For GaIn3Se3S (P3m1), the question is which biaxial strain in the (0001) plane gives a minimum direct gap of 0.773 eV, to within 0.040 eV. It is answered with HSE06 calculations in PySCF 2.15.1. All structures were relaxed with r2SCAN+D3(BJ) before these calculations. Runs can be performed only at -2, -1, 0, +1 and +2 %.

First run: 1.164 eV at 0 %.

This lies above the target, and one point gives no direction. A second run at -1 % returns 1.376 eV.

By a linear estimate the target lies at about +1.8 %. The nearest setting is +2 %, and it returns 0.767 eV.

That is close enough to 0.773 eV, and the search finishes here.

Each run mentioned above appears in the following table, earliest first.

<table>
<tr><th>strain (%)</th><th>minimum direct gap (eV)</th></tr>
<tr><td>0</td><td>1.164</td></tr>
<tr><td>-1</td><td>1.376</td></tr>
<tr><td>2</td><td>0.767</td></tr>
</table>